## Finding the biaxial strain in the (0001) plane at which Pb2SeS (R-3m) reaches a given band gap

At which biaxial strain in the (0001) plane does the band gap of Pb2SeS (R-3m) reach 0.33 eV, within 0.01 eV? PW91 calculations in Quantum ESPRESSO answer this. Calculations are available only at the following settings: 0, +0.5, +1 and +1.5 %.

At +1 %, the first run yields 0.37 eV. This is too high, and one run does not show which way to go. A second run at 0 % gives 0.44 eV. A straight line through the last two runs reaches the target at about +1.57 %. The nearest available setting, +1.5 %, gives 0.33 eV. With this value inside the tolerance, the search is complete after three runs.